# Setting the volume per atom of Sr2VSbO6 (Pm) by varying the strain along [100] under uniaxial stress

The question is which strain along [100] under uniaxial stress gives Sr2VSbO6 (Pm) a volume per atom of 16.376 Å³, with a tolerance of 0.010 Å³. PBE calculations in VASP settle it. Only the settings -2, -1, 0, +1 and +2 % are available for calculation, and no values in between can be run.

The search begins at 0 %, with a result of 16.316 Å³.

It is known that stretching a crystal usually gives it more volume. Because the current value is too low, the next run used +2 % and obtained 16.404 Å³.

The last two runs, joined by a straight line, point to about +1.4 %. At +1 %, the nearest available setting, the result is 16.355 Å³.

The search ends without a match. The target of 16.376 Å³ lies between the results for +1 % and +2 %, which are adjacent settings, yet both miss the tolerance. Of the two, +1 % comes closest with 16.355 Å³. Linear interpolation puts the target near +1.4 %.